**Searching crystals that contain gallium for a specified mean nearest-neighbour distance**

The aim is to identify, among 16 crystals that contain gallium, a crystal whose mean nearest-neighbour distance is 1.8362 Å within 0.0300 Å. Candidates are calculated sequentially with PBEsol, using VASP 6.6.1.

Known values of the mean atomic mass are available for all candidates and are given in the following table.

```json
[
  {"candidate": "YSc2Ga2N5", "structure": "R3m", "mean atomic mass (u)": 38.83},
  {"candidate": "GaNi3N", "structure": "Pm-3m", "mean atomic mass (u)": 51.96},
  {"candidate": "LaGa2", "structure": "P6/mmm", "mean atomic mass (u)": 92.79},
  {"candidate": "Ga6Sb5As", "structure": "Pm", "mean atomic mass (u)": 91.84},
  {"candidate": "GaIn2", "structure": "Cmmm", "mean atomic mass (u)": 99.79},
  {"candidate": "Sc4Al3GaIn2N10", "structure": "Cm", "mean atomic mass (u)": 35.01},
  {"candidate": "Li2Ga2Te3Se", "structure": "Fmm2", "mean atomic mass (u)": 76.89},
  {"candidate": "AlGaIn3Sb5", "structure": "R3m", "mean atomic mass (u)": 105.00},
  {"candidate": "Lu3GaN4", "structure": "Pm-3m", "mean atomic mass (u)": 81.33},
  {"candidate": "MgGa2SiO6", "structure": "P-6m2", "mean atomic mass (u)": 28.78},
  {"candidate": "GaFeSb2O6", "structure": "R3", "mean atomic mass (u)": 46.51},
  {"candidate": "ScGaIn2P4", "structure": "P3m1", "mean atomic mass (u)": 58.53},
  {"candidate": "NaLiGa2Te4", "structure": "I-4", "mean atomic mass (u)": 84.97},
  {"candidate": "Rb4AlGa3O8", "structure": "P-4m2", "mean atomic mass (u)": 44.13},
  {"candidate": "YGa7P8", "structure": "P3m1", "mean atomic mass (u)": 51.55},
  {"candidate": "Ga6CoIr", "structure": "Pmn2_1", "mean atomic mass (u)": 83.69}
]
```

Within crystals that contain gallium, earlier results associate a higher mean atomic mass mostly with a larger mean nearest-neighbour distance, which guides the choice. The first candidate is YSc2Ga2N5, with a calculated mean nearest-neighbour distance of 2.2079 Å. With the value too high, the next choice is MgGa2SiO6, whose mean atomic mass of 28.78 u is lower. The calculation gives 1.8214 Å. The result agrees with the target of 1.8362 Å within the tolerance, and this crystal is therefore the one that was sought.